Question: which of 12 crystals that contain gallium has a formation energy of −2.03 eV/atom, within 0.08 eV/atom? The formation energy is calculated for one candidate at a time, with PBEsol in Quantum ESPRESSO.

Each candidate already has a calculated volume per atom. These are:

| candidate | structure | volume per atom (Å³) |
|---|---|---|
| AlGaIn2Sb4 | I-42m | 31.62 |
| Al2GaIn3Sb6 | P31m | 31.66 |
| GaCuO2 | R3m | 11.83 |
| GaCuSO | P3m1 | 14.81 |
| Ga3In5Sb5P3 | Pm | 28.62 |
| GaBiO3 | cubic perovskite | 11.42 |
| ScGaIn2O6 | R3 | 11.55 |
| LiGaO2 | Pna2_1 | 10.76 |
| GaIn3BiAs3 | Amm2 | 29.10 |
| GaInCu2Te4 | I-4 | 28.21 |
| ScGaIn2N4 | P3m1 | 14.08 |
| AlGa2InBi2As2 | Pm | 28.36 |

Earlier results for crystals that contain gallium show that those with a larger volume per atom mostly have a higher formation energy. This guides the choice.

Run 1 is ScGaIn2N4. Result: −0.56 eV/atom.

The result is above target. Next comes LiGaO2, whose volume per atom is smaller at 10.76 Å³, and it gives −2.07 eV/atom.

This is the crystal that was looked for, so the search stops here.